Target: an electron affinity of 4.919 eV, with a tolerance of 0.030 eV. Candidates: 9 sheets that contain tellurium. Each is calculated in turn with LDA in VASP 6.6.1. The geometries were taken from an earlier relaxation with PBE+D3(BJ).

For each candidate, the band gap from earlier calculations is listed here.

```
candidate                     form  band gap (eV)
As2Te3                single layer            0.6
Bi2Te2S                   3 layers            0.4
ScSbTe3                   2 layers            0.3
Sb2Te3                single layer            0.7
Bi2Sb2Te3Se3          single layer            0.4
GaSbTeSe2                 2 layers            0.0
Bi2TeSe2      parallel, Se over Bi            0.7
GaTe                  single layer            1.4
BiSb3Te6                  2 layers            0.4
```

Earlier results for sheets that contain tellurium point to a trend. A larger band gap mostly comes with a smaller electron affinity, so we pick candidates accordingly. First up is Sb2Te3, which gives 4.317 eV. That's too low, so next is a crystal with a smaller band gap: GaSbTeSe2, at 0.0 eV. It gives 4.992 eV. That result is too high, so a crystal with a larger band gap comes next: Bi2Te2S, whose band gap is 0.4 eV. It gives 4.901 eV. Bi2Te2S meets the target with 4.901 eV, after three runs.